Which of 12 crystals that contain calcium has a transverse speed of sound of 3.570 km/s, within a tolerance of 0.060 km/s? To answer this, the transverse speed of sound is computed for each candidate in turn with PBE in VASP.

For each candidate the mean nearest-neighbour distance is known from prior calculations, as set out below.

| candidate | mean nearest-neighbour distance (Å) |
|---|---|
| BaCaZr2O6 (Pmm2) | 2.17 |
| Sr2CaMgC4O12 (Pm) | 1.52 |
| CaMoO3 (cubic perovskite) | 2.14 |
| CaTiTeO2 (P3m1) | 2.22 |
| CsCaIBr2 (Pmma) | 3.14 |
| CaLi (CsCl type) | 3.44 |
| CaCd2As2 (P-3m1) | 2.81 |
| CaCl2 (Pnnm) | 2.76 |
| CaAs2O6 (P-31m) | 1.93 |
| BaCaTi4Pb2O12 (Amm2) | 1.99 |
| CaSc2SnO6 (R-3) | 2.09 |
| Ca3GeAs (Pm-3m) | 2.98 |

For crystals that contain calcium, the transverse speed of sound has been found in most cases to decrease as the mean nearest-neighbour distance increases, which informs the selection of the next candidate.

The first candidate is CaLi, and its transverse speed of sound comes out at 2.653 km/s.

Since the value falls short of the target, the search turns to a crystal with a smaller mean nearest-neighbour distance, namely CaCl2 (2.76 Å). The result is 2.390 km/s.

The result for CaCl2 moved away from the target, contrary to the rule of thumb, which shows that the mean nearest-neighbour distance does not determine the outcome alone. The search continues nonetheless. As the result is too low, CaAs2O6 is chosen next, its mean nearest-neighbour distance of 1.93 Å being smaller. It produces 3.797 km/s.

A linear estimate from the last two results puts the target near a mean nearest-neighbour distance of 2.06 Å. Of the candidates still available, CaSc2SnO6, at 2.09 Å, is closest, and its calculation yields 3.989 km/s.

For CaSc2SnO6, the result moved away from the target in spite of the rule of thumb. Evidently the mean nearest-neighbour distance is not all that matters, and further candidates are considered. Since the value exceeds the target, the search turns to a crystal with a larger mean nearest-neighbour distance, namely CaTiTeO2 (2.22 Å). The result is 2.473 km/s.

The last two results, taken along a straight line, suggest a mean nearest-neighbour distance near 2.13 Å. Among those not yet calculated, CaMoO3 comes closest at 2.14 Å. Its result is 3.568 km/s.

This crystal is therefore the one sought, and the search concludes.